The aim is to find the biaxial strain in the (001) plane that brings the density of TaWMo2 (P2/m) to 13.91 g/cm³, within 0.03 g/cm³. Each run is an r2SCAN calculation in GPAW 26.7.0. For reference, the available settings are -2, -1, 0, +1 and +2 %, and no others.

The first run, at 0 %, gives 14.22 g/cm³. It is known that stretching a crystal usually lowers its density. With the current value too high, the next setting to try is +1 %, which yields 14.06 g/cm³. A linear estimate based on the two most recent runs points to about +1.9 %. Running at the nearest setting, +2 %, gives 13.91 g/cm³. The result meets the target within the tolerance, which ends the search after three runs.